This page records a search among 14 crystals of space group P-4m2 that contain tin for a heat capacity at 300 K of 21.93 J/(K·mol of atoms) (tolerance 0.10 J/(K·mol of atoms)). Calculations were done one by one with PET-OMAD-S in UPET 0.3.1.

The table below lists the mean atomic mass of each candidate, which was already known.

| candidate | mean atomic mass (u) |
|---|---|
| Ge3Sn | 84.1 |
| Ge2SnPb | 117.8 |
| Si3Sn | 50.7 |
| GeSnPb2 | 151.4 |
| Si2GeSn | 61.9 |
| Mg2Cu2SnSb | 69.4 |
| Si5Sn3 | 62.1 |
| SiGe2Sn | 73.0 |
| SiSnC2 | 42.7 |
| Hf2Ni2GeSn | 111.0 |
| Si7Sn | 39.4 |
| ZrTiNi2Sn2 | 82.3 |
| HfTiNi2Sn2 | 96.9 |
| ZrHfNi2Sn2 | 104.1 |

For crystals of space group P-4m2 that contain tin, earlier results point to a pattern: a higher mean atomic mass usually comes with a higher heat capacity at 300 K. That is what I went by here. First candidate: Si7Sn, with 20.81 J/(K·mol of atoms). Too low. I moved to Si5Sn3, whose mean atomic mass is higher at 62.1 u, and got 22.00 J/(K·mol of atoms). This is the crystal I was looking for, so the search ends here.